The task is to find, among 15 crystals that contain lanthanum, one with a formation energy of −2.05 eV/atom ± 0.10 eV/atom. Candidates are calculated one by one with r2SCAN in VASP. Earlier calculations give the mean nearest-neighbour distance for each candidate. They are listed below.

```
candidate	structure	mean nearest-neighbour distance (Å)
Li2LaAlO4	C2/m	1.900
La2Zn6Si3Pb	P-6m2	2.693
La3TiO6	P-62m	2.135
LaTiAlPbO6	F-43m	2.075
LaLuAl2O6	P4/mmm	2.001
LaMg2TaO6	P4/mmm	2.202
NaLaSn2O6	P4/mmm	2.175
LaYMgO4	I4mm	2.072
La3Si2	P4/mbm	2.909
La2PN	P4/nmm	2.536
La3Te2S	I4/mmm	2.996
LaAl2InO6	R32	1.973
LaAg2	P6/mmm	2.959
CsLaGe2O6	P4/mmm	2.100
LaLuYScO6	R3	2.176
```

Among crystals that contain lanthanum, those with a larger mean nearest-neighbour distance mostly have a higher formation energy. Earlier results show this. The search uses it.

The search starts with La3TiO6. The result is −3.41 eV/atom.

This is below the target. A candidate with a larger mean nearest-neighbour distance is needed, and La2PN (2.536 Å) is chosen. It gives −1.57 eV/atom.

Since this exceeds the target, the search moves to a smaller mean nearest-neighbour distance. LaMg2TaO6 has 2.202 Å and gives −2.14 eV/atom.

This is the crystal sought. The search took three runs.